The question was which of 8 crystals that contain silver has a maximum atomic spin moment of 4.0 μB, within 0.1 μB. I calculated the maximum atomic spin moment one candidate at a time with PBEsol in ABINIT. The table below collects the density of states near the Fermi level of the candidates from earlier calculations.

```
candidate   structure  DOS within 0.2 eV of the Fermi level (states/eV per atom)
TiAgPt2        P4/mmm                                                      1.060
Ag6Mo           Fm-3m                                                      0.503
CoAg3            Cmmm                                                      0.790
TiAg        CsCl type                                                      0.938
Ag3Ru            Cmmm                                                      0.758
Mn2GaAgTe4      I-42m                                                      0.192
MnAg2Sn       Heusler                                                      0.334
CoAgAu2          C2/m                                                      1.003
```

To choose, I relied on what earlier results show for crystals that contain silver: where the density of states near the Fermi level is higher, the maximum atomic spin moment is mostly smaller.

First up was CoAgAu2, with a result of 1.8 μB. That is too low, so the next candidate needed a lower density of states near the Fermi level: Ag6Mo, with 0.503 states/eV per atom. It gave 2.3 μB. With the result too low, Mn2GaAgTe4 came next because of its lower density of states near the Fermi level (0.192 states/eV per atom). It gave 4.0 μB. That matches the target of 4.0 μB, so the search among the crystals ended here after three runs.